# Dependence of the band gap of Si (diamond) on the thickness of a hydrogen-capped film with (111) faces and choice of a working point

We look for the thickness of a hydrogen-capped film with (111) faces that brings the band gap of Si (diamond) to 0.993 eV within 0.030 eV, calculating with LDA in GPAW. Calculations are available only at the following settings: 6.3, 9.5, 12.6 and 15.8 Å.

The first run, at 6.3 Å, gives 1.291 eV. The value obtained at the extreme setting used first is too high. This leaves only the settings on one side to be examined, beginning with 12.6 Å, for which the calculation gives 0.848 eV. The runs at 6.3 Å and 12.6 Å fall on either side of the target, so we try 9.5 Å between them and obtain 0.988 eV. With this the target of 0.993 eV is met within the tolerance, and the search is complete.